**Determination of the biaxial strain in the (0001) plane at which ZnCd5O6 (P-3m1) attains a specified mean nearest-neighbour distance**

At which biaxial strain in the (0001) plane does the mean nearest-neighbour distance of ZnCd5O6 (P-3m1) come to 2.3286 Å, to within 0.0020 Å? This is answered here by PBEsol calculations using VASP. The available settings are restricted to 0, +1.5, +3 and +4.5 %.

At 0 %, a value of 2.3052 Å is obtained. Because stretching a crystal usually moves its atoms apart, a value that is too low indicates on which side the search should continue. Accordingly, +3 % is tried next, and 2.3291 Å is obtained.

The result agrees with the target, 2.3286 Å, to within the tolerance. The search is therefore stopped. From interpolation between the runs, about +2.94 % is estimated for exactly 2.3286 Å.